A transverse speed of sound of 5.02 km/s, to within 0.10 km/s, is wanted from among 11 crystals of two elements. The transverse speed of sound is worked out in VASP with r2SCAN, one crystal at a time.

Known in advance for every candidate is its mean atomic mass, given here.

```json
[
  {"candidate": "HgPt", "structure": "P4/mmm", "mean atomic mass (u)": 197.84},
  {"candidate": "SnO", "structure": "rock salt", "mean atomic mass (u)": 67.35},
  {"candidate": "LiF", "structure": "rock salt", "mean atomic mass (u)": 12.97},
  {"candidate": "NbC", "structure": "WC type", "mean atomic mass (u)": 52.46},
  {"candidate": "Si3Sn", "structure": "P-4m2", "mean atomic mass (u)": 50.74},
  {"candidate": "LiCl", "structure": "rock salt", "mean atomic mass (u)": 21.20},
  {"candidate": "HfO2", "structure": "Pca2_1", "mean atomic mass (u)": 70.16},
  {"candidate": "Cu3Pd", "structure": "Cu3Au type", "mean atomic mass (u)": 74.26},
  {"candidate": "SiGe2", "structure": "C2/m", "mean atomic mass (u)": 57.78},
  {"candidate": "SiGe7", "structure": "P-43m", "mean atomic mass (u)": 67.06},
  {"candidate": "Si7Ge", "structure": "P-4m2", "mean atomic mass (u)": 33.65}
]
```

Earlier results for crystals of two elements show that those with a higher mean atomic mass mostly have a lower transverse speed of sound. This guides the choice here, though the rule is drawn from crystals of two elements only.

For HgPt, the first candidate, the transverse speed of sound is 1.37 km/s. Below the target, so the search moves to a lower mean atomic mass. Si3Sn, with 50.74 u, gives 3.80 km/s. That is too low, so next comes a crystal with a lower mean atomic mass: LiF, at 12.97 u. It gives 5.01 km/s. This crystal is the one sought. The search is complete after three runs.